The search here runs through 13 crystals of 5 elements, looking for a formation energy of -2.42 eV/atom within 0.10 eV/atom. Each candidate is calculated in turn with r2SCAN, using VASP 6.6.1.

Previous calculations supply the mean nearest-neighbour distance for all of the candidates, collected here.

```
candidate,structure,mean nearest-neighbour distance (Å)
Ta4Nb2AsPC4,Cm,2.205
Cs3RbAg2Bi2F12,P-4m2,2.473
TaAlSiGeO8,I-4m2,1.727
LaYCu2Te2O2,P4mm,2.475
ScGeSnSb3Te8,Pm,2.924
Na2Co4CuAgO8,P-1,2.008
Ag2HgSiSe3O,Cm,2.166
BeCdSnPbAs4,I-4,2.421
Na3Ta2NbB2O12,Amm2,1.819
AlGa2InSb2As2,Cm,2.535
RbZn2BO3F2,R32,1.772
MnGeSb2TeSe4,Cm,2.626
BaSrTaSnO6,P4mm,2.195
```

A useful pattern holds for crystals of 5 elements in earlier results: a larger mean nearest-neighbour distance mostly comes with a higher formation energy.

1. Starting with Na2Co4CuAgO8, the calculation gives -1.23 eV/atom.
2. Above the target, then. Next in line is RbZn2BO3F2, chosen for its smaller mean nearest-neighbour distance of 1.772 Å, and it gives -2.38 eV/atom.

This crystal fits, and the search ends here.